For GaAlN2 (P3m1), the shear strain between [11-20] and [1-100] is varied until the band gap reaches 2.91 eV, within 0.02 eV. Each value comes from LDA in Quantum ESPRESSO 7.5. Only the settings 0, +2.25, +4.5 and +6.75 % are available for runs.

A first run at 0 % yields 3.05 eV. +2.25 % is tried next and gives 2.97 eV. It was the only direction left, because the first run used an extreme setting and its value was too high. A straight line through the two latest runs hits the target near +3.9 %, so the next run is at +4.5 %. It gives 2.88 eV. Between +2.25 % and +4.5 % there is no further setting, and the target 2.91 eV lies between their results. Neither is within the tolerance. The closest result is 2.88 eV, from +4.5 %. Interpolating linearly, the target would be met at about +3.7 %.